We want the lattice parameter c of ZrTiO4 (P-4m2) to come to 5.088 Å, within 0.005 Å, and ask which pressure achieves this. The answer comes from PBEsol calculations in VASP. The choice is restricted to 0, 2, 4, 6 and 8 GPa, since these are the only settings at which a run can be made.

Starting at 0 GPa, we find 5.147 Å. So far the value is too high. Physics gives a clear hint here: pressure usually shortens the lattice parameters. Following that hint, we move to 2 GPa and obtain 5.116 Å. By a straight-line estimate from the two latest runs, we need about 3.8 GPa. The closest setting is 4 GPa, which gives 5.089 Å. The search is finished, since this value is close enough to 5.088 Å. It took three runs.